## Determination of the biaxial strain in the (0001) plane at which WSeS (P-6m2) attains a specified volume per atom

The biaxial strain in the (0001) plane at which the volume per atom of WSeS (P-6m2) reaches 18.078 Å³, within 0.040 Å³, is sought. It is determined by calculations with GFN1-xTB in tblite. Runs are limited to the following settings: 0, +0.8, +1.6 and +2.4 %.

The search is begun at +2.4 %, where 18.565 Å³ is found.

Because stretching a crystal usually gives it more volume, a value that is too high indicates on which side the search should continue. Accordingly, +0.8 % is tried next, and 18.074 Å³ is obtained. The target of 18.078 Å³ is thus reached within the tolerance, and the search ends here.